# Looking for the biaxial strain in the (001) plane that gives Y6ScInN8 (P2/m) the wanted density

Goal for Y6ScInN8 (P2/m): find the biaxial strain in the (001) plane at which its density reaches 5.947 g/cm³, within 0.006 g/cm³. We calculate this with optB88-vdW in SIESTA. The available settings are limited to -0.5, 0, +0.5 and +1 %, and the answer must be sought among these.

The first run, at 0 %, gives 5.903 g/cm³.

With the value too low and knowing that stretching a crystal usually lowers its density, we step over to −0.5 %. That run gives 5.947 g/cm³. This falls within the tolerance of the target, and the search ends after two runs.